The question here is which of 12 crystals that contain lithium has a density of 4.4 g/cm³, to within 0.4 g/cm³. We calculate the density for one candidate at a time with PBEsol in VASP 6.6.1.

The following table lists the candidates together with their mean atomic mass, known beforehand.

```
candidate	structure	mean atomic mass (u)
LiInPb2O6	Pmm2	63.2
LiRhPb4	I422	156.4
Li2Pt3	R-3m	119.8
Rb2LiSbI6	Fm-3m	106.1
Ca2LiAl	Heusler	28.5
LiCu4Sb2P	P4/mmm	67.0
Na3LiCl4	Pm-3m	27.2
Li2SnO2	P-3m1	32.9
RbNaLi2Se4	P-6m2	54.8
LiCd	CsCl type	59.7
LiCoPO4	I-4	23.0
KLiS	half-Heusler	26.0
```

Earlier results for crystals that contain lithium show that those with a higher mean atomic mass mostly have a higher density, which guides the choice.

1. Starting with LiInPb2O6, the result is 7.0 g/cm³.
2. Since the value is too high, a crystal with a lower mean atomic mass comes next. That is Li2SnO2, at 32.9 u, and it yields 4.8 g/cm³.

This is the crystal in question, found after two runs.